Refractive index search among crystals that contain antimony

Which of 16 crystals that contain antimony has a refractive index of 2.38 within 0.04? Candidates calculated in turn with PBE+D3(BJ) using VASP 6.6.1. From earlier calculations, band gap is already available for each candidate:

```
candidate  structure  band gap (eV)
SbBrO         P4/nmm          1.512
TlSbO2          P4mm          1.136
BiSbBr6           C2          2.285
SbI3             R-3          1.997
Sb2IBrO2        P4mm          1.235
Sb2AsPO8          Pm          2.980
BiSbBr2O2       Imma          1.643
AgSbBr4         P2/m          1.364
SbSBr           Pnma          1.623
SbAsO4        P2_1/m          3.072
SbOF          Pna2_1          3.440
SbOF          P2_1/c          2.953
Sb2I3Cl3        P31m          2.189
SbPO4         P2_1/m          3.966
BiSbS2I2      Pmn2_1          1.560
SbOF            Pnma          3.211
```

Earlier results for crystals that contain antimony show that a larger band gap mostly goes with a lower refractive index. This guides the choice of candidates here. Began with SbOF (Pna2_1), which gives 1.95. To bring the result up, Sb2I3Cl3 is calculated next, with a smaller band gap of 2.189 eV. It gives 2.41. That meets the target of 2.38, so this crystal is the one looked for. Stopped after two runs.